Task: find the strain along [0001] under uniaxial stress at which the minimum direct gap of GaInN2 (R-3m) reaches 0.52 eV, within 0.01 eV. Calculations with PBEsol in Quantum ESPRESSO answer this. Calculations can be set up at 0, +1, +2 and +3 % and at no other settings.

At 0 %, the result is 0.62 eV.

The first run already used a setting at the end of the range, and its value came out too high. That leaves only the settings on one side of it, so the next run uses +1 %. It gives 0.57 eV.

The last two runs, joined by a straight line, meet the target at roughly +2.0 %. The next run is at +2 %: 0.52 eV.

The result lies within the tolerance, and no further runs are needed.

The table gives every run from the preceding steps, ordered as they were performed.

```
strain (%)  minimum direct gap (eV)
0                              0.62
1                              0.57
2                              0.52
```